Goal: find the pressure at which RuO4 (C2/c) has a minimum direct gap of 4.998 eV, within 0.030 eV. We use G0W0@r2SCAN calculations in VASP. Structure relaxation was done with HSE06+D3 prior to the calculations listed here. The data set covers 0, 1, 2 and 3 GPa and no other settings.

The search begins at 0 GPa, with a result of 5.654 eV. At the end setting of the first run, the value was too high. So the search can only move one way. 1 GPa comes next, with a result of 5.357 eV.

A straight line through the last two runs reaches the target at about 2.2 GPa. The nearest available setting is 2 GPa. It gives 5.145 eV. Drawing a straight line through the last two results puts the target near 2.7 GPa. The closest setting we can use is 3 GPa. The result is 4.977 eV. This matches the target of 4.998 eV within the tolerance. The search stops after four runs.